Search over biaxial strain in the (0001) plane for a target volume per atom of GeBi2Sb2I2 (R-3m)

At which biaxial strain in the (0001) plane does the volume per atom of GeBi2Sb2I2 (R-3m) reach 33.351 Å³, within 0.060 Å³? rev-vdW-DF2 calculations in VASP are used to find out. The accessible settings are limited to -2.4, -1.6, -0.8 and 0 %.

The search begins at 0 %, with a result of 33.549 Å³. Because stretching a crystal usually gives it more volume, a value that is too high points to −1.6 % as the next setting. That run gives 32.923 Å³. A straight line through the last two runs reaches the target at about −0.51 %. The nearest available setting is −0.8 %, which gives 33.244 Å³. Neither −0.8 % nor 0 % gives a result within the tolerance, although the target of 33.351 Å³ lies between them and no setting exists in between. The best is −0.8 %, with 33.244 Å³. A straight line through both results meets the target at roughly −0.52 %.